The strain normal to the plane of Si2Ge3Sn (Imm2) is to be brought to -0.9 %, within 0.2 %, by choosing the biaxial strain in the (001) plane. Each run is a PBE calculation in GPAW 26.7.0. We may carry out runs at -2.4, -1.2, +1.2 and +2.4 % and at no intermediate or additional settings.

Starting at -2.4 %, the calculation gives 1.8 %.

So far the result is too high, and a crystal that is stretched in a plane usually gets thinner across it. This points to +1.2 %, where we obtain -0.9 %. That lies within the tolerance, and the search is complete after two runs.